The question now is which of 10 antimony-doped crystals has a substitution energy of 1.21 eV, to within 0.20 eV. I calculate the substitution energy with PBE in VASP, one candidate at a time.

Earlier calculations give me the distance to the site's neighbours for each candidate, as follows.

```
candidate,crystal structure,defect,mean distance to neighbours (Å)
CuAsS,Pnma,"Sb-doped, cell of 24 atoms",2.613
InPbTe2,R-3m,"Sb-doped, cell of 28 atoms",3.121
HfTiSi2,P2_1/m,"Sb-doped, cell of 32 atoms",2.771
Si2GeN4,Cc,"Sb-doped, cell of 28 atoms",2.082
ZnO,rock salt,"Sb-doped, cell of 54 atoms",2.283
Si5Ge3,P3m1,"Sb-doped, −3% biaxial strain in the (0001) plane, cell of 32 atoms",2.579
Hf2TaNbN4,P3m1,"Sb-doped, cell of 32 atoms",2.408
MnO,rock salt,"Sb-doped, cell of 32 atoms",2.314
Si3Ge2Sn2C3,P3m1,"Sb-doped, cell of 30 atoms",2.225
Mg4SiGeO8,P3m1,"Sb-doped, cell of 28 atoms",2.360
```

I rely on a pattern seen earlier for antimony-doped crystals: those with a larger distance to the site's neighbours mostly show a lower substitution energy.

1. For Sb-doped CuAsS, the first candidate, I find 0.13 eV.
2. The result is too low. The next candidate should have a smaller distance to the site's neighbours, so I take Sb-doped Hf2TaNbN4, with 2.408 Å, and obtain 5.35 eV.
3. From a linear estimate based on the last two results, the target should lie near a distance to the site's neighbours of 2.571 Å. The closest remaining candidate is Sb-doped Si5Ge3 (2.579 Å). It gives 1.24 eV.

This is close enough to the target of 1.21 eV, so I stop here with this crystal after three runs.